We search 11 crystals that contain sulfur for one with a band gap of 2.399 eV, within 0.100 eV. Each candidate is calculated separately with PBEsol+D3(BJ) in SIESTA 5.4.2. Geometries were taken from an earlier relaxation with PBEsol. Known values of the mean atomic mass for the candidates:

| candidate | mean atomic mass (u) |
|---|---|
| Cd4HgS5 (P3m1) | 81.1 |
| ZnS (P6_3mc) | 48.7 |
| LiLu4CuAg2S8 (Cm) | 77.7 |
| Cd2SeS (Pmc2_1) | 84.0 |
| Zn3HgTe2S2 (P3m1) | 89.5 |
| Cd5TeS4 (R3m) | 81.8 |
| ZnAg2SnS4 (I-42m) | 66.0 |
| MgS (rock salt) | 28.2 |
| Ag2GeS3 (Cmc2_1) | 64.1 |
| Zn4HgS5 (R3m) | 62.2 |
| Cs6ZnSnS6 (Cm) | 83.9 |

Earlier results show a trend for crystals that contain sulfur. A higher mean atomic mass usually comes with a smaller band gap. We choose candidates with this in mind.

1. The search begins with Zn3HgTe2S2. The result is 0.000 eV.
2. The value is below the target. We move to a lower mean atomic mass and try ZnS (48.7 u), which gives 2.424 eV.

This crystal fits, and the search is done after two runs.